An ionisation energy of 5.67 eV, within 0.10 eV, is the target for a search among 11 films that contain oxygen. The calculations use HSEsol in the unnamed code, one candidate after another. The geometries used here had been relaxed with PBEsol.

The table gives the band gap of the candidates, known from earlier calculations.

\begin{tabular}{lrrr}
\hline
candidate & crystal structure & film & band gap (eV) \\
\hline
AlInCu2O4(10-10) & P-3m1 & 13.3 Å & 1.61 \\
MoO2(111) & – & 8 Å, O at the surface & 2.23 \\
NiWO4(001) & P2/c & 7.3 Å & 3.10 \\
Ba2SnPbO6(100) & – & 9 Å, O at the surface & 1.70 \\
HfTiO4(010) & Pc & 14.8 Å & 4.58 \\
Zn3CdO4(100) & – & 11 Å, Cd at the surface & 2.12 \\
In2Ag3BiO6(010) & C2/m & 15.3 Å & 2.51 \\
Hf2Ti2SeO7(100) & – & 12 Å, Se at the surface & 2.26 \\
ZnO(100) & – & 11 Å, Zn at the surface & 2.58 \\
BaScIO2(100) & Cmcm & 6.0 Å & 3.36 \\
WTeO6(10-10) & R-3 & 7.3 Å & 2.44 \\
\hline
\end{tabular}

For films that contain oxygen, earlier results link a larger band gap to a higher ionisation energy in most cases. The choice of the next candidate follows this trend.

For the first candidate, NiWO4(001), the ionisation energy comes out as 7.87 eV.

The value is too high. With a smaller band gap of 1.70 eV, Ba2SnPbO6(100) is next and gives 6.96 eV.

The result is too high. A crystal with a smaller band gap follows, AlInCu2O4(10-10) at 1.61 eV, and gives 5.64 eV.

This crystal meets the target of 5.67 eV within the tolerance and is the one that was looked for.